The task here is to find the share of Y replaced by Zr at which YB2 (P6/mmm) has a lattice parameter a of 3.290 Å, allowing 0.006 Å either way. The calculations use PBE in Quantum ESPRESSO 7.5. For this question, I am limited to 0, 25, 50, 75 and 100 %.

I begin at 25 %, which gives 3.268 Å. The value is too low. With only one run I cannot tell in which direction to move, so I try 50 % next and obtain 3.241 Å. From the last two runs, a straight line suggests about 5 %. I take 0 %, the nearest available setting, which gives 3.294 Å. That is close enough to the target of 3.290 Å, and I stop after three runs.